Screening of crystals of space group R3c for a target bulk modulus

A bulk modulus of 162 GPa, within 4 GPa, is the target for a search among 8 crystals of space group R3c. Each candidate is calculated in turn with MACE-MPA-0 in MACE.

Earlier calculations give the formation energy of every candidate, as listed in the following table.

\begin{tabular}{lr}
\hline
candidate & formation energy (eV/atom) \\
\hline
LiBiO3 & -1.36 \\
NaBiO3 & -1.25 \\
CuGeSe3 & -0.05 \\
ScGaO3 & -2.80 \\
ScAlO3 & -3.39 \\
AlGaSe3 & -0.58 \\
ScInO3 & -2.68 \\
YInO3 & -2.68 \\
\hline
\end{tabular}

The choice is guided by earlier results for crystals of space group R3c, in which a higher formation energy mostly came with a lower bulk modulus.

Calculation of the first candidate, ScGaO3, yields 169 GPa. With the result too high, ScInO3 is calculated next, as its formation energy of -2.68 eV/atom is higher. The value obtained is 162 GPa. The target of 162 GPa is met, so this is the crystal that was looked for.